# Which of the crystals of space group Fm-3m that contain oxygen has the wanted formation energy

The task is to find, among 8 crystals of space group Fm-3m that contain oxygen, one with a formation energy of -2.69 eV/atom, within 0.04 eV/atom. Candidates are calculated one by one with r2SCAN in the unnamed code. The mean nearest-neighbour distance of every candidate has been calculated before. These values appear in the table.

| candidate | mean nearest-neighbour distance (Å) |
|---|---|
| Mg2ZrHfO6 | 2.20 |
| CsLiTa2O6 | 2.18 |
| Ca2ZrSnO6 | 2.19 |
| Ca2ZrHfO6 | 2.21 |
| Ba2ZnWO6 | 2.14 |
| Sr2ZrHfO6 | 2.23 |
| Sr2HfGeO6 | 2.09 |
| Ba2ZrHfO6 | 2.26 |

Earlier work on crystals of space group Fm-3m that contain oxygen links mean nearest-neighbour distance to formation energy. A larger mean nearest-neighbour distance mostly comes with a lower formation energy. The choice of candidates follows this.

Ba2ZrHfO6 is calculated first and gives -3.63 eV/atom.

The result is below the target, so we pick a crystal with a smaller mean nearest-neighbour distance. This is CsLiTa2O6, with 2.18 Å. It yields -2.66 eV/atom.

Its result lies within the tolerance of the target value, -2.69 eV/atom. This crystal is the one sought.